Share of In replaced by B required for a target lattice parameter a in InAs (zinc blende)

This search looks for the share of In replaced by B that gives InAs (zinc blende) a lattice parameter a of 6.0636 Å, with a tolerance of 0.0080 Å. All runs use r2SCAN in the unnamed plane-wave code. The available settings are limited to 0, 3.7, 6.25 and 12.5 %.

At 6.25 %, the first result is 6.0217 Å. This is too low, and one run does not show which way to go. A second run at 3.7 % gives 6.0609 Å. This meets the target of 6.0636 Å within the tolerance, and the search stops after two runs.